At which share of W replaced by Nb does W4TeSe4S3 (Cm) reach a volume per atom of 21.19 Å³, within 0.10 Å³? We answer that by running rev-vdW-DF2 calculations in VASP. We can only run it at 0, 25, 50, 75 and 100 %, so those are the settings to pick from.

We start at 25 % and get 20.53 Å³. The value is below the target, but one run doesn't tell us which way to move. At 75 % we get 21.38 Å³. Somewhere between 25 % and 75 % is where we want to be. At 50 %, which lies in that range, we get 20.90 Å³. We end up between 50 % and 75 %, two adjacent settings whose results straddle 21.19 Å³. Neither is close enough. If we pick the nearer, that's 75 % at 21.38 Å³, and a straight line between the two results crosses the target at around 65 %.